Target: a substitution energy of 2.0 eV, within 0.1 eV. Candidates: 16 indium-doped crystals. Method: PET-OMat-S in UPET, one calculation at a time. Below is the distance to the site's neighbours for each candidate, taken from earlier calculations.

```json
[
  {"candidate": "ZnCdHgS3", "crystal structure": "P3m1", "defect": "In-doped, +2% biaxial strain in the (0001) plane, cell of 24 atoms", "mean distance to neighbours (Å)": 2.58},
  {"candidate": "BaBBiS4", "crystal structure": "P-1", "defect": "In-doped, cell of 42 atoms", "mean distance to neighbours (Å)": 2.47},
  {"candidate": "SiGeO4", "crystal structure": "C222_1", "defect": "In-doped, cell of 24 atoms", "mean distance to neighbours (Å)": 2.04},
  {"candidate": "ZnCd2SeS2", "crystal structure": "P3m1", "defect": "In-doped, cell of 24 atoms", "mean distance to neighbours (Å)": 2.65},
  {"candidate": "SiGeN2O", "crystal structure": "P2_1", "defect": "In-doped, cell of 30 atoms", "mean distance to neighbours (Å)": 2.08},
  {"candidate": "SiGe", "crystal structure": "P1", "defect": "In-doped, cell of 48 atoms", "mean distance to neighbours (Å)": 2.58},
  {"candidate": "TiSnPb2O6", "crystal structure": "P4mm", "defect": "In-doped, cell of 40 atoms", "mean distance to neighbours (Å)": 2.15},
  {"candidate": "Cu2GeO4", "crystal structure": "I4_1/amd", "defect": "In-doped, cell of 28 atoms", "mean distance to neighbours (Å)": 2.08},
  {"candidate": "Cd4TeSe3", "crystal structure": "P3m1", "defect": "In-doped, cell of 32 atoms", "mean distance to neighbours (Å)": 2.79},
  {"candidate": "Al2CdS4", "crystal structure": "spinel", "defect": "In-doped, cell of 28 atoms", "mean distance to neighbours (Å)": 2.50},
  {"candidate": "Cd3TeSeS", "crystal structure": "P3m1", "defect": "In-doped, cell of 36 atoms", "mean distance to neighbours (Å)": 2.70},
  {"candidate": "AlSb", "crystal structure": "zinc blende", "defect": "In-doped, cell of 32 atoms", "mean distance to neighbours (Å)": 2.83},
  {"candidate": "SiS2", "crystal structure": "–", "defect": "In-doped, sheet, cell of 24 atoms", "mean distance to neighbours (Å)": 2.49},
  {"candidate": "MoPb2", "crystal structure": "P6_422", "defect": "In-doped, cell of 27 atoms", "mean distance to neighbours (Å)": 3.28},
  {"candidate": "Hf3N4", "crystal structure": "Fd-3m", "defect": "In-doped, cell of 28 atoms", "mean distance to neighbours (Å)": 2.18},
  {"candidate": "ZnAlGaO4", "crystal structure": "Imma", "defect": "In-doped, cell of 28 atoms", "mean distance to neighbours (Å)": 2.11}
]
```

The choice rests on earlier results for indium-doped crystals. In these, the substitution energy mostly falls as the distance to the site's neighbours rises.

The search begins with In-doped TiSnPb2O6, whose substitution energy is 0.7 eV.

The last result is too low. So a crystal with a smaller distance to the site's neighbours is next: In-doped SiGeO4, with 2.04 Å. It gives 3.2 eV.

The last result is too high. So a crystal with a larger distance to the site's neighbours is next: In-doped ZnAlGaO4, with 2.11 Å. It gives 2.0 eV.

This is the crystal that was sought.